**Matching a target density within crystals of three elements**

Calculations with SevenNet-l3i5 in SevenNet 0.13.0 are used, one candidate at a time, to find which of 8 crystals of three elements reaches a density of 6.93 g/cm³, allowing 0.10 g/cm³. The mean atomic mass of every candidate is already known and is listed below.

| candidate | mean atomic mass (u) |
|---|---|
| AlCu6Sn (Pmm2) | 65.9 |
| V6AlAs (Pm-3) | 50.9 |
| NaRu3Si2 (P6/mmm) | 63.7 |
| Sc4InN5 (Immm) | 36.5 |
| In2AuSb2 (P-3m1) | 134.0 |
| NbAl10W (P312) | 45.5 |
| TaNbO5 (Pmmm) | 50.6 |
| CaTiO3 (Pnma) | 27.2 |

For crystals of three elements, earlier calculations indicate that where the mean atomic mass is higher, the density is mostly higher as well. This trend steers the search.

Starting with NbAl10W, the calculation gives 4.80 g/cm³.

To bring the result up, a crystal with a higher mean atomic mass is needed, and AlCu6Sn, with a mean atomic mass of 65.9 u, gives 8.17 g/cm³.

The last two results, taken on a straight line, point to a mean atomic mass of about 58.4 u, so NaRu3Si2 is chosen, whose mean atomic mass of 63.7 u is closest among those left. It gives 6.48 g/cm³.

The search ends here without a match. Taken together, the results so far and the rule that guided the search place the mean atomic mass of the wanted crystal between 63.7 u and 65.9 u, yet none of the untried candidates falls in that range. The closest value found was that of NaRu3Si2, at 6.48 g/cm³.